Target: a band gap of 0.685 eV ± 0.060 eV, sought among 11 crystals of space group Imm2. Each candidate is a separate WC calculation in FLEUR. Geometry relaxation was done separately with PBEsol, and the resulting structures were used as they stood.

Each candidate's mean atomic mass, known in advance, is as follows.

```
candidate	mean atomic mass (u)
Co3Pd	70.8
GaIn2AsP2	72.7
Cd2ReC2	87.0
Al2GaP3	36.1
HfSi2GeO8	36.3
YScInN3	48.5
Si5Ge	35.5
Al2GaSbP2	51.2
Ni3Pd	70.6
TaNbN2	75.5
Hg2SnTeSe2	134.2
```

Earlier results for crystals of space group Imm2 show that those with a higher mean atomic mass mostly have a smaller band gap, and this guided the choice of candidates.

The search begins with TaNbN2, whose band gap comes out at 0.405 eV. The value is below the target, so Ni3Pd is chosen for its lower mean atomic mass of 70.6 u. Its result is 0.000 eV. Contrary to the rule of thumb, Ni3Pd ended up further from the target. Evidently mean atomic mass is not all that counts. The search goes on. To bring the value up, a candidate with a lower mean atomic mass is needed. YScInN3, whose mean atomic mass is 48.5 u, gives 1.128 eV. Draw a straight line through the last two results. It reaches the target near a mean atomic mass of 57.2 u. The closest remaining candidate is Al2GaSbP2 (51.2 u), and it gives 0.671 eV. As this is close enough to the target of 0.685 eV, no further crystals were examined.